Searching crystals that contain silver for a crystal with a given minimum direct gap

One candidate at a time, HSE06 calculations in the unnamed plane-wave code give the minimum direct gap of 10 crystals that contain silver, until one reaches 3.9 eV within 0.1 eV.

For each candidate, the volume per atom is already known from earlier calculations:

| candidate | volume per atom (Å³) |
|---|---|
| Ag3P (ReO3 type) | 27.870 |
| AlAgHg2S4 (I-42m) | 23.615 |
| MgAg2GeSe2S2 (Fmm2) | 24.276 |
| InAgGeSe4 (I-4) | 27.000 |
| LaAgO2 (R-3m) | 19.426 |
| Zn2AlAgTe4 (I-42m) | 29.903 |
| GaAgO2 (R-3m) | 12.034 |
| Ag2SeO4 (Fddd) | 15.340 |
| AlAgO2 (R-3m) | 11.032 |
| InAgO2 (R-3m) | 14.806 |

In crystals that contain silver, the minimum direct gap is mostly smaller when the volume per atom is larger, as earlier results show. The search uses this trend to pick candidates.

The search starts with MgAg2GeSe2S2, which gives 1.4 eV. Since the value is below the target, a crystal with a smaller volume per atom is chosen next. This is GaAgO2, at 12.034 Å³, and it gives 3.4 eV. The result is too low, so the next candidate has a smaller volume per atom: AlAgO2, with 11.032 Å³. It gives 4.2 eV. Result of the search: no match. Over three runs, the computed values together with the search rule have placed the expected volume per atom between 11.032 Å³ and 12.034 Å³, and no untried candidate is in that range. The closest value obtained is 4.2 eV for AlAgO2.